## Identifying, among crystals that contain magnesium, a crystal with a specified effective hole mass

Among 15 crystals that contain magnesium, a crystal is sought with an effective hole mass of 0.304 mₑ, within a tolerance of 0.050 mₑ. The effective hole mass of each candidate is calculated in turn with PBEsol, using Quantum ESPRESSO. For each candidate, the band gap has been determined in earlier calculations. These values are collected below.

| candidate | band gap (eV) |
|---|---|
| SrMgSO (R3m) | 2.2 |
| Mg3CdS4 (P-43m) | 2.6 |
| Mg4H5F3 (Imm2) | 4.2 |
| MgP2O6 (P4_2/mnm) | 2.7 |
| MgZnCd2S4 (Cm) | 1.6 |
| MgZn4O5 (R3m) | 0.9 |
| MgSe2 (Pa-3) | 1.6 |
| MgTa2O6 (P4_2/mnm) | 2.9 |
| Mg3Be2Se4S (I-4m2) | 2.6 |
| MgZnCd2Se4 (Amm2) | 1.0 |
| MgScGaO4 (R3m) | 3.3 |
| Mg3ZnHg2O6 (C2) | 0.3 |
| Mg2ZnO3 (P-3m1) | 3.1 |
| Mg2GeSe2O2 (Cm) | 0.6 |
| MgZn4S5 (R3m) | 2.2 |

Previous results for crystals that contain magnesium indicate that the effective hole mass is mostly larger where the band gap is larger. This relation informs the selection.

For MgSe2, the first candidate, the calculation yields 0.709 mₑ. The result lies above the target. A candidate with a smaller band gap is therefore selected, namely MgZn4O5, at 0.9 eV, and its calculation yields 0.551 mₑ. This result is too high, so a crystal with a smaller band gap is taken next: Mg3ZnHg2O6, with a band gap of 0.3 eV. It gives 0.331 mₑ. This identifies the crystal sought, and the search concludes after three runs.